Selection of crystals of space group I-4m2 by mean nearest-neighbour distance

Among 10 crystals of space group I-4m2, one with a mean nearest-neighbour distance of 2.062 Å, within 0.030 Å, was sought. Each candidate was calculated in turn with PBE in SIESTA. The mean atomic mass was available for all candidates before the search and is shown in the following table.

| candidate | mean atomic mass (u) |
|---|---|
| Cd2HgSe3 | 110.39 |
| ZnCd2Se2S | 80.03 |
| ZrTiO4 | 33.85 |
| ZrNiRuSi2 | 61.43 |
| TiWC | 81.24 |
| Cd3Te2S | 104.08 |
| Al3SbP2 | 44.11 |
| Ga3SbP2 | 65.48 |
| B3SbP2 | 36.02 |
| Al3PN2 | 23.32 |

For crystals of space group I-4m2, earlier results indicated that the mean nearest-neighbour distance is mostly larger where the mean atomic mass is higher. This was used to pick candidates.

The search started from Al3PN2, which gave 2.020 Å. Being too low, this pointed to a crystal with a higher mean atomic mass. The choice was ZrTiO4, with 33.85 u, and it gave 1.999 Å. ZrTiO4 did not follow the rule of thumb, and its result lay further from the target. The mean atomic mass was thus not all that counted, and the search went on. Being too low, this pointed to a crystal with a higher mean atomic mass. The choice was Al3SbP2, with 44.11 u, and it gave 2.466 Å. A straight line through the last two results put the target at a mean atomic mass of about 35.23 u. Of the crystals left, B3SbP2 came nearest (36.02 u), and it gave 2.053 Å. With this, the crystal matching 2.062 Å had been found, after four runs.